Among 14 crystals that contain nitrogen, I looked for one with a longitudinal speed of sound of 5.6 km/s within 0.2 km/s, calculating the longitudinal speed of sound with MACE-MPA-0+D3(BJ) in MACE 0.3.16 for one candidate at a time. Earlier calculations provide the volume per atom for each of the candidates. These values are collected in the table below.

| candidate | volume per atom (Å³) |
|---|---|
| AlGa3In2N6 (Cm) | 12.5 |
| LuAl2CNO (R-3m) | 11.6 |
| AlIn2Si3C3N3 (P31m) | 11.7 |
| Hf3Si3N8 (C2) | 11.5 |
| GaB3N4 (P-43m) | 7.1 |
| YSc2InN4 (R3m) | 12.4 |
| SiGe2PbN4O2 (P1) | 14.5 |
| HfGeN2O (Cm) | 15.4 |
| Y2ScInN4 (P2/m) | 13.1 |
| Sc2Al2InN5 (I4/mmm) | 10.6 |
| Y3Sc4N7 (R-3m) | 12.6 |
| Ti2SiGeN4O2 (P1) | 14.7 |
| SiGe2Sn3N8 (Pm) | 14.2 |
| Sc4AlN5 (R-3m) | 10.6 |

For crystals that contain nitrogen, previous results indicate that the longitudinal speed of sound is mostly lower when the volume per atom is larger. This guided my selection.

The search opened with Sc2Al2InN5, which yielded 8.8 km/s.

With the result too high, I selected SiGe2Sn3N8, which has a larger volume per atom of 14.2 Å³. It yielded 6.3 km/s.

A linear estimate from the last two results places the target near a volume per atom of 15.2 Å³. The nearest remaining candidate is HfGeN2O, with 15.4 Å³, which gave 4.7 km/s.

Drawing a straight line through the two most recent points, I expect the target at a volume per atom of roughly 14.7 Å³. I therefore calculated Ti2SiGeN4O2, whose volume per atom of 14.7 Å³ is the closest left, and obtained 5.5 km/s.

The crystal thus meets the criterion, and the search was complete after four runs.